Among 13 crystals that contain zinc, which has a longitudinal speed of sound of 3.5 km/s, within 0.1 km/s? To find out, we calculated the longitudinal speed of sound of one candidate at a time with MACE-MPA-0 in MACE.

We list below the mean atomic mass of all candidates, which is known beforehand.

| candidate | mean atomic mass (u) |
|---|---|
| ZnCd2Te3 (P3m1) | 112.2 |
| Li2ZnSnS4 (Pmn2_1) | 40.8 |
| MgZn2CuO4 (Pm) | 35.3 |
| Mg2Zn3Se4S (R3m) | 59.3 |
| Ta2ZnCdO7 (Imma) | 59.2 |
| HfZn2 (cubic Laves) | 103.1 |
| MgZn3Te2Se2 (Pm) | 79.2 |
| Zn2BeHgTe4 (Pm) | 106.3 |
| MgZn2CdO4 (Cm) | 41.4 |
| MgZn3Se4 (Cm) | 67.0 |
| Zn4SiGe3O12 (R3) | 35.0 |
| Mg3ZnGe4O12 (C2) | 31.0 |
| ZnFe2B2 (Cmmm) | 39.7 |

The choice is guided by earlier results for crystals that contain zinc: those with a higher mean atomic mass mostly have a lower longitudinal speed of sound. The search begins with ZnFe2B2. Its longitudinal speed of sound is 6.9 km/s. This is too high, so the next candidate should have a higher mean atomic mass. We chose ZnCd2Te3, with a mean atomic mass of 112.2 u, which gives 3.2 km/s. A straight line through the last two results puts the target at a mean atomic mass of about 106.3 u. Of the candidates left, Zn2BeHgTe4 comes nearest (106.3 u), and it gives 3.5 km/s. With this result, the crystal is identified after three runs.